Finding the thickness of a film with (10-10) faces at which AlN (wurtzite) reaches a given electron affinity

Calculations with PBEsol+D3(BJ) in VASP are used to find the thickness of a film with (10-10) faces that brings the electron affinity of AlN (wurtzite) to 3.02 eV, within 0.01 eV. Structural relaxation preceded these calculations and used PBEsol. Calculations are available only at the following settings: 5.4, 8.1, 10.8 and 13.5 Å.

The search begins at 5.4 Å, with a result of 3.22 eV.

Because the first setting lay at the limit of the range and the value came out too high, only one side is left to search. The run at 8.1 Å gives 3.17 eV.

Moving further in the same direction, the run at 10.8 Å gives 3.08 eV.

The last step fell short of the target, so the search continues to 13.5 Å, which gives 3.02 eV.

With this value inside the tolerance, the search is complete after four runs.